I wanted to find the biaxial strain in the (10-10) plane at which the mean nearest-neighbour distance of GaN (wurtzite) reaches 1.9406 Å, within 0.0020 Å, using PBEsol calculations in Quantum ESPRESSO. The available settings are limited to -2, -1, 0, +1 and +2 %, and I have no runs at any other value.

The first run, at 0 %, gave 1.9463 Å. The value so far is too high. Since stretching a crystal usually moves its atoms apart, I moved to −2 %, which gave 1.9292 Å. The linear estimate from the two latest runs is −0.7 %. Taking the nearest setting, −1 %, I obtained 1.9374 Å. I found no setting that gives 1.9406 Å within the tolerance. The settings −1 % and 0 % are adjacent, and their results lie on either side of the target without reaching it. Of the two, −1 % comes closest with 1.9374 Å. Interpolating linearly, the target would be reached at about −0.6 %.